## Selecting among crystals of space group I-4m2 a crystal with a prescribed shear modulus

From 11 crystals of space group I-4m2, a crystal is to be identified whose shear modulus is 48.8 GPa, within 2.0 GPa. The shear modulus is obtained one candidate at a time from MACE-MPA-0 calculations in MACE. The mean nearest-neighbour distance of each candidate is known from earlier calculations and is listed below.

| candidate | mean nearest-neighbour distance (Å) |
|---|---|
| ZrHfSi2O8 | 1.725 |
| Al5SbAs2P2 | 2.444 |
| TaInSi2O8 | 1.724 |
| Ga2InSbAs2 | 2.584 |
| GdScSi4 | 2.524 |
| Si9Ge | 2.372 |
| SnSbO4 | 2.109 |
| TaAl2Co | 2.724 |
| ZrCoMoSi2 | 2.478 |
| Al5As4P | 2.449 |
| Ga3Sb2P | 2.547 |

Among crystals of space group I-4m2, the shear modulus has in earlier results mostly fallen as the mean nearest-neighbour distance rises, and the search is guided accordingly.

1. The search begins with ZrHfSi2O8. Its shear modulus is calculated to be 96.8 GPa.
2. As the value exceeds the target, the next candidate should have a larger mean nearest-neighbour distance. This is Al5SbAs2P2, at 2.444 Å, which gives 36.5 GPa.
3. The last two results, joined by a straight line, point to a mean nearest-neighbour distance of about 2.297 Å. The nearest candidate left is Si9Ge (2.372 Å), which gives 47.9 GPa.

This lies within the tolerance, and the crystal is accordingly the one sought.